One candidate at a time, HSE06@PBE runs in GPAW 26.7.0 look for a crystal among 10 films that contain silicon with an electron affinity of 1.51 eV, within 0.10 eV. Structures come from an earlier relaxation with r2SCAN.

Each candidate's band gap, taken from earlier calculations:

```
candidate       crystal structure                               film  band gap (eV)
Si3As3N(0001)              P6_3/m                              9.6 Å          1.690
Sr2HfSiO6(110)              Fm-3m                              8.2 Å          2.772
Si2SnN4(010)               P2_1/m                              7.6 Å          1.135
Si5Sn(010)                   Imm2                   17.8 Å, H-capped          1.094
Si3Sn(100)                   C2/m                    9.9 Å, H-capped          1.559
MgSiO3(001)                  C2/c                              7.4 Å          4.932
SnSiO4(110)                C222_1                              5.1 Å          4.519
Si2Ge2Cl(0001)                  –  13 Å, H-capped, Cl at the surface          1.118
Li2SiO3(110)               Cmc2_1                              4.7 Å          5.442
SiGe2(101)               I4_1/amd                    7.7 Å, H-capped          1.914
```

Earlier results for films that contain silicon show that a larger band gap mostly goes with a smaller electron affinity, which guides the choice. Si5Sn(010) comes first. Its electron affinity is 3.45 eV. The result is too high. Next comes SnSiO4(110), whose band gap is larger (4.519 eV). It gives 5.04 eV. SnSiO4(110) breaks the rule of thumb and moves away from the target. Since band gap is not all that counts, the search goes on. To come down, the next choice is Li2SiO3(110), whose band gap of 5.442 eV is larger. It gives 1.47 eV. That matches the target of 1.51 eV, so this is the crystal sought, found after three runs.